# Determination of the biaxial strain in the (0001) plane at which WC (WC type) attains a target basal-plane product of resistivity and mean free path

It was to be determined at which biaxial strain in the (0001) plane the basal-plane product of resistivity and mean free path of WC (WC type) comes to 24.9 ×10⁻¹⁶ Ω m² within 0.1 ×10⁻¹⁶ Ω m². Calculations were performed with the unnamed code at the r2SCAN level. Calculations can be performed only at the following settings: 0, +1, +2 and +3 %.

Initially, 0 % was used, and 26.1 ×10⁻¹⁶ Ω m² was obtained.

A value above the target was obtained in the first run, which used a setting at one end of the range. The search is therefore continued on the one remaining side, with +1 %. The result is 24.9 ×10⁻¹⁶ Ω m². This lies within the tolerance, and the search is ended.